The task is to find the strain along [001] under uniaxial stress that gives GaSbPN (Pm) a volume per atom of 18.582 Å³. The result may differ from the target by 0.009 Å³. Each run uses PBEsol in the unnamed code. Calculations are available only at -0.75, 0, +0.75 and +1.5 %.

The search starts at 0 %. The result is 18.524 Å³.

The current value is too low. From physics, stretching a crystal usually gives it more volume. The search therefore moves to +0.75 %. This run gives 18.582 Å³. This is within the tolerance of the target. The search stops here.